We want the biaxial strain in the (010) plane at which Si7Ge4Sn (Cm) has a density of 4.03 g/cm³, give or take 0.01 g/cm³. I used LDA in SIESTA 5.4.2 to find it. The runs are limited to -3, -2, -1 and 0 %.

I started at 0 %. That gives 3.86 g/cm³. The current value is too low. The relevant fact here is that stretching a crystal usually lowers its density. Following it, the next setting is -1 %. That run gives 3.92 g/cm³. A straight line through the last two runs reaches the target at about -2.8 %. The nearest available setting is -3 %, which gives 4.03 g/cm³. That result meets the target within the tolerance. No further runs are needed.